Which of 11 crystals of space group P6_3/mmc has a Debye temperature of 504.8 K, within 10.0 K, is determined by calculating the Debye temperature for one candidate at a time with PET-MAD-S 1.6 in UPET.

The mean nearest-neighbour distance of each candidate is known from earlier calculations and is listed below.

| candidate | mean nearest-neighbour distance (Å) |
|---|---|
| NaPd2 | 2.796 |
| ScInO3 | 2.083 |
| TaC | 2.129 |
| BaAgBi | 3.150 |
| Ta2CS | 2.304 |
| Ta4SiC3 | 2.263 |
| KBeSb | 2.832 |
| NaCuAs | 2.605 |
| NaAuAs | 2.756 |
| NaAgAs | 2.803 |
| HfNbN2 | 2.228 |

Among crystals of space group P6_3/mmc, a larger mean nearest-neighbour distance has mostly gone with a lower Debye temperature in earlier results. The choice of candidate is guided by this.

Calculation of the first candidate, KBeSb, yields 295.3 K.

A smaller mean nearest-neighbour distance is sought because the last value is too low. The candidate HfNbN2 (2.228 Å) is taken and gives 507.2 K.

This result is close enough to 504.8 K, and the crystal is taken as the one sought. In total, two runs were made.